Identifying a crystal among crystals of three elements with a required minimum direct gap

Among 11 crystals of three elements, a crystal with a minimum direct gap of 2.35 eV, within 0.10 eV, is sought. The candidates are calculated individually with WC in SIESTA 5.4.2. The geometries were not optimised in these runs but taken from relaxations performed with PBEsol.

For all candidates, the mean atomic mass is available in advance, as follows.

```
candidate,mean atomic mass (u)
LiTaO3 (R-3c),47.18
AlIn3N4 (P3m1),53.43
AgAuS (Cmcm),112.30
GaAlN2 (R-3m),31.18
Ga2CdO4 (spinel),45.12
Hf3Ge3N8 (P-6),61.82
Si4GeSn (Cm),50.61
Mg2SiO4 (spinel),20.10
Sr2ZnH6 (I4/mmm),27.41
AlInO3 (R3c),37.96
NaSrAs (P-62m),61.84
```

Previous calculations on crystals of three elements show that a smaller minimum direct gap is mostly found together with a higher mean atomic mass. The next candidate is chosen with this in mind.

Calculation begins with AlIn3N4, which gives 0.35 eV.

The result is too low, so a crystal with a lower mean atomic mass is taken next: Sr2ZnH6, with a mean atomic mass of 27.41 u. It gives 2.57 eV.

From the last two results, a straight line indicates a mean atomic mass of roughly 29.99 u. GaAlN2, whose mean atomic mass of 31.18 u is nearest among those left, gives 2.76 eV.

The result for GaAlN2 moved away from the target, contrary to the rule of thumb, so mean atomic mass is not all that matters. The search continues. Since the value exceeds the target, the next candidate has a higher mean atomic mass. This is AlInO3 (37.96 u), which yields 2.40 eV.

This is the crystal that was sought, and the search ends here.